At which share of In replaced by Ga does the mean nearest-neighbour distance of InN (wurtzite) come to 2.0564 Å, within 0.0100 Å? We answer this with r2SCAN calculations in VASP 6.6.1. Runs are available at 0, 25, 50, 75 and 100 % and at no other setting.

We start at 75 % and obtain 1.9712 Å.

The result is too low. One point does not fix the direction, so we test 100 %, which yields 1.9492 Å.

The last step goes the wrong way, so we try 50 %, on the other side. It gives 2.0043 Å.

A straight line through the two latest points meets the target near 3 %. At 0 %, the closest available setting, we obtain 2.1635 Å.

The linear estimate from the last two runs points to about 34 %, so we run at 25 %, the closest available setting. It yields 2.0546 Å.

The result lies within the tolerance, which ends the search after five runs.